Which biaxial strain in the (010) plane puts the density of AuTe2I (Pmma) where I want it

I want to find the biaxial strain in the (010) plane at which the density of AuTe2I (Pmma) reaches 7.62 g/cm³, within 0.03 g/cm³, using PBE+D3(BJ) calculations in CP2K. For this, I am restricted to runs at -3, -1.5, 0, +1.5 and +3 %.

Starting at 0 %, I get 7.80 g/cm³.

The current value is too high, and stretching a crystal usually lowers its density. That points me to +1.5 %, which came out at 7.63 g/cm³. Close enough to 7.62 g/cm³. Search done.